# Finding the isotropic strain at which ZnF2 (rutile) reaches a target energy above the undeformed crystal

We want an energy above the undeformed crystal of 10 meV/atom for ZnF2 (rutile), within 1 meV/atom. The setting to change is the isotropic strain. All runs are PBE calculations in the unnamed code. We can only run the calculation at +0.6, +1.2, +1.8, +2.4 and +3 %. No other settings are available.

We start at +2.4 %. The result is 18 meV/atom. So far the result is too high. Because the energy rises as the crystal is deformed further, the next setting is +1.8 %. It gives 10 meV/atom. The value matches 10 meV/atom within the tolerance, and no further run is needed.